Among 13 crystals that contain arsenic, a crystal is sought whose minimum direct gap is 1.47 eV, to within 0.06 eV. For this purpose the minimum direct gap is calculated candidate by candidate with PBE+D3 using CP2K. All calculations were performed on structures that had been relaxed with PBE beforehand.

The table below lists the known mean atomic mass of each candidate.

```
candidate,structure,mean atomic mass (u)
CaZn2As2,P-3m1,64.14
BaZnAsF,P4/nmm,74.16
Al5As4P,R3m,46.56
LiGaAsI,R3m,69.62
AlGa2SbAs2,Cm,73.01
CaCd2As2,P-3m1,82.95
Al6GaAs6P,Imm2,50.87
Ga3BAs4,P-43m,64.96
Al4SbAsP2,Cm,45.82
Ga2AsP,R3m,61.34
Al2Ga3As3P2,R3m,54.98
AlAs,zinc blende,50.95
Al3Ga2As2P3,R3m,46.32
```

In earlier results for crystals that contain arsenic, the minimum direct gap mostly falls as the mean atomic mass rises, a higher mean atomic mass going with a smaller minimum direct gap. This trend guides the selection. For the first candidate, Al5As4P, the calculation gives 1.90 eV. Since the value exceeds the target, a candidate with a higher mean atomic mass is chosen, namely Al2Ga3As3P2 (54.98 u). The calculation yields 0.90 eV. A linear estimate from the last two results puts the target at a mean atomic mass of about 50.18 u. The closest remaining candidate is Al6GaAs6P (50.87 u), for which 1.47 eV is obtained. With this, the crystal that was sought has been found.